## The search for a specified mean nearest-neighbour distance among crystals of space group Cm

Which of 9 crystals of space group Cm has a mean nearest-neighbour distance of 2.4870 Å, to within 0.0300 Å? To answer this, the mean nearest-neighbour distance is calculated for one candidate at a time, with PBE in VASP. The table below gives the mean atomic mass of each candidate, which is known in advance.

| candidate | mean atomic mass (u) |
|---|---|
| Ge6Sn3Te3Se2S4 | 81.2 |
| Al12Sb3As8P | 55.0 |
| Sb4Te5Se | 120.4 |
| Ba2Sr2Si5Sn3 | 78.9 |
| Si4GeSnC4 | 35.2 |
| Al8As5P3 | 42.7 |
| Al8SiGe2C3 | 30.4 |
| VCrH | 34.6 |
| Ga3SbTe5Se | 104.8 |

Earlier results for crystals of space group Cm show that those with a higher mean atomic mass mostly have a larger mean nearest-neighbour distance. This guides the choice of the next candidate. The search begins with Ge6Sn3Te3Se2S4, for which the calculation gives 2.7010 Å. The result is above the target. We therefore move to a lower mean atomic mass and take Al12Sb3As8P (55.0 u), which gives 2.4884 Å. Since this agrees with 2.4870 Å, the crystal sought has been found, after two runs.